# Searching over share of S replaced by Te for a target mean nearest-neighbour distance in NbW3Se4S4 (single layer)

At which share of S replaced by Te does the mean nearest-neighbour distance of NbW3Se4S4 (single layer) come to 2.563 Å, within 0.007 Å? I answered this with SevenNet-l3i5 calculations in SevenNet 0.13.0. The available settings are 0, 25, 50, 75 and 100 %. No runs are possible between or beyond these values.

The first run, at 100 %, gave 2.620 Å.

The first run, made at the limit of the available settings, produced a value that was too high. All remaining candidates therefore lay on one side of it, and of these I took 50 %, which gave 2.526 Å.

Drawing a straight line through the last two results, I expected the target near 70 %. The closest setting I could use was 75 %, which gave 2.561 Å.

Since this lies within the tolerance, no further runs were needed. The search took three runs in total.